Films with (100) faces: looking for a suitable ionisation energy

To find a crystal with an ionisation energy of 6.21 eV (within 0.10 eV) among 13 films with (100) faces, I ran PBEsol calculations in the unnamed code, one candidate after another. Earlier calculations already give us the band gap for every candidate, listed here:

<table>
<tr><th>candidate</th><th>crystal structure</th><th>film</th><th>band gap (eV)</th></tr>
<tr><td>TiO2(100)</td><td>Pbcn</td><td>9.1 Å</td><td>2.4</td></tr>
<tr><td>Zn2CdTe3(100)</td><td>I-4m2</td><td>4.4 Å</td><td>2.0</td></tr>
<tr><td>InAg2BS4(100)</td><td>I-4</td><td>5.5 Å</td><td>0.8</td></tr>
<tr><td>KNa2AsO4(100)</td><td>I-42m</td><td>14.3 Å</td><td>3.2</td></tr>
<tr><td>PbClF(100)</td><td>P4/nmm</td><td>10.2 Å</td><td>3.4</td></tr>
<tr><td>CdHgS2(100)</td><td>Pna2_1</td><td>10.8 Å</td><td>0.9</td></tr>
<tr><td>MgAg2GeTe4(100)</td><td>I-42m</td><td>9.5 Å</td><td>0.4</td></tr>
<tr><td>Li3SbO4(100)</td><td>I4/mmm</td><td>8.3 Å</td><td>2.1</td></tr>
<tr><td>Ag2SnSeS2(100)</td><td>Cmc2_1</td><td>18.3 Å</td><td>0.5</td></tr>
<tr><td>K4IrO4(100)</td><td>I4/m</td><td>11.7 Å</td><td>0.2</td></tr>
<tr><td>MgZn4S5(100)</td><td>Imm2</td><td>5.7 Å</td><td>2.5</td></tr>
<tr><td>AlGa2InO6(100)</td><td>–</td><td>13 Å, Al at the surface</td><td>2.0</td></tr>
<tr><td>LaZnPO(100)</td><td>P4/nmm</td><td>12.0 Å</td><td>1.0</td></tr>
</table>

Past results for films with (100) faces show the band gap and ionisation energy rising together for the most part, with a larger band gap generally meaning a higher ionisation energy. That shaped the order of the search.

The first candidate was K4IrO4(100), with an ionisation energy of 1.55 eV. Since the result is below the target, I picked PbClF(100), whose band gap is larger, at 3.4 eV. It came out at 6.38 eV. A linear estimate from the last two points suggests a band gap of roughly 3.3 eV. The closest remaining candidate is KNa2AsO4(100) at 3.2 eV, which gave 6.24 eV. So the answer is KNa2AsO4(100), at 6.24 eV, found in three runs.